Finding the pressure that gives InSe (P6_3/mmc) a target mean nearest-neighbour distance

The task is to find the pressure that gives InSe (P6_3/mmc) a mean nearest-neighbour distance of 2.642 Å, to within 0.001 Å. The runs use MACE-MPA-0+D3(BJ) in MACE 0.3.16. Calculations are available only at the following settings: 0, 0.5, 1, 1.5 and 2 GPa.

A first calculation at 0 GPa yields 2.660 Å. So far the result is too high. It is known that pressure usually brings the atoms closer together. The search therefore continues with 0.5 GPa and obtains 2.653 Å.

From the last two runs, a linear estimate gives about 1.29 GPa. The closest available setting, 1.5 GPa, yields 2.642 Å. Here the result meets the tolerance, and the search ends.

The following table summarises each of these runs in the order in which they were made.

```
pressure (GPa)  mean nearest-neighbour distance (Å)
0                                             2.660
0.5                                           2.653
1.5                                           2.642
```